**The biaxial strain in the (10-10) plane at which Si5Ge2SnC4 (P3m1) reaches the wanted mean nearest-neighbour distance**

Our aim was to tune the biaxial strain in the (10-10) plane until the mean nearest-neighbour distance of Si5Ge2SnC4 (P3m1) came within 0.0007 Å of 1.9841 Å. All runs were done in the unnamed code with r2SCAN. The calculations could be done at 0, +0.5, +1 and +1.5 % only.

At 0 %, the result is 1.9801 Å. So far the value is too low. We know that stretching a crystal usually moves its atoms apart, so the next step was +0.5 %, which gave 1.9842 Å. This meets the target of 1.9841 Å within the tolerance, which ends the search.